## Finding the biaxial strain in the (100) plane that gives Mg3ZnO4 (Pmmm) a chosen density

We want to find the biaxial strain in the (100) plane at which Mg3ZnO4 (Pmmm) has a density of 4.315 g/cm³, give or take 0.010 g/cm³. To do so, we run calculations with PBEsol in VASP 6.6.1. Only the following settings can be computed: -1, 0, +1 and +2 %.

At −1 %, the starting point, the result is 4.514 g/cm³. With the current result too high, physics offers a clear hint: stretching a crystal usually lowers its density. Following that hint, the search moves to +1 %, which gives 4.383 g/cm³.

If the result changed in a straight line, the target would lie at about +2.0 %. The run at +2 %, the nearest available setting, gives 4.318 g/cm³. The target of 4.315 g/cm³ has now been reached closely enough, and the search finishes after three runs.